The volume per atom of MnNi6Pt (P4/mmm) as a function of strain along [110] under uniaxial stress

Using PBEsol in VASP, I searched for the strain along [110] under uniaxial stress that brings the volume per atom of MnNi6Pt (P4/mmm) to 11.190 Å³, within 0.007 Å³. The settings are limited to -1, 0, +1 and +2 %, so any run has to use one of them.

The first run, at 0 %, gave 11.237 Å³. At this point the result was too high. It is known that stretching a crystal usually gives it more volume, and that told me which side to search on. The next setting was -1 %, with a result of 11.189 Å³. Since this lies within the tolerance, no further runs were needed. The search took two runs in total. By interpolating between the runs, I place the exact target of 11.190 Å³ at about -0.98 %.